### Solving for biaxial strain in the (11-20) plane at a prescribed mean nearest-neighbour distance of YZn3As2P (P-6m2)

Task: find the biaxial strain in the (11-20) plane at which YZn3As2P (P-6m2) has a mean nearest-neighbour distance of 2.400 Å (tolerance 0.002 Å). Method: LDA, in VASP. Runs can be made only at 0, +0.75, +1.5 and +2.25 %.

First run, at +0.75 %: 2.378 Å.

The value so far is too low. Since stretching a crystal usually moves its atoms apart, the next setting is +2.25 %, on the side this indicates. It gives 2.400 Å. This is within the tolerance, and the search ends.